Screening crystals that contain tin for a wanted maximum zone-centre phonon frequency without LO shift

We have 11 crystals that contain tin and want the one whose maximum zone-centre phonon frequency without LO shift is 621.4 cm⁻¹, within 20.0 cm⁻¹. Each candidate gets its own PET-MAD-S 1.6 calculation in UPET, one after another.

To guide the choice, this is the mean atomic mass of every candidate, already known:

| candidate | structure | mean atomic mass (u) |
|---|---|---|
| Cu2AgSn | F-43m | 88.4 |
| ScCuSn | half-Heusler | 75.7 |
| Cd2Sn2Te3Se | C2/m | 115.5 |
| Sc3SnB | Pm-3m | 52.9 |
| LaIn2Sn | P4/mmm | 121.8 |
| SnPb2Se2S | P3m1 | 120.5 |
| CuAu3Sn4 | C2/m | 141.2 |
| Si5Ge2SnC4 | P3m1 | 37.7 |
| TiSnC2 | P-4m2 | 47.6 |
| Cs2GeSnBr6 | P4/mmm | 93.7 |
| YSn3 | Cu3Au type | 111.3 |

For crystals that contain tin, earlier results show that the mean atomic mass and the maximum zone-centre phonon frequency without LO shift mostly move in opposite directions, with a higher mean atomic mass going along with a lower maximum zone-centre phonon frequency without LO shift, and that guides the search.

The first calculation is for YSn3, and the result is 142.1 cm⁻¹.

The value is too low. The next choice is therefore TiSnC2, which has a lower mean atomic mass of 47.6 u, and its result is 618.0 cm⁻¹.

So this is the crystal we were looking for.